A series of PBEsol calculations with Quantum ESPRESSO was used to identify the biaxial strain in the (001) plane at which the volume per atom of ZnSe (zinc blende) comes to 22.51 Å³, within 0.04 Å³. Calculations are available only at the following settings: -2, -1, 0, +1 and +2 %.

At −2 %, the calculation gives 21.93 Å³.

Because stretching a crystal usually gives it more volume, a value that is too low indicates on which side the target lies. The next run was therefore made at −1 % and yielded 22.12 Å³.

From a linear estimate based on the last two runs, the target should be reached near +1.1 %. The run at +1 %, the nearest available setting, gives 22.49 Å³.

The result is within the tolerance, so no further runs were required.